Calculations with PET-OMat-S in UPET 0.3.1 were used to find the share of Nb replaced by V at which the volume per atom of TaNbN2 (P-6) came to 10.66 Å³, to within 0.09 Å³. Runs were available for 0, 33.3, 66.7 and 100 %, and only for these.

Starting at 100 %, the calculation returned 10.44 Å³.

With the first run at the end of the range and its value too low, only one direction was left to search. The run at 33.3 % followed and returned 11.30 Å³.

Since the results at 33.3 % and 100 % bracketed the target, the next run was at 66.7 %, which lies between them. The result was 10.91 Å³.

The search ended without a setting within the tolerance. Settings 66.7 % and 100 %, which were neighbours, gave results on either side of 10.66 Å³. 100 % came closest with 10.44 Å³. Linear interpolation between them placed the target at about 84 %.

Every run mentioned above appears in the table that follows, ordered as it was carried out.

```
share replaced (%)  volume per atom (Å³)
100                                10.44
33.3                               11.30
66.7                               10.91
```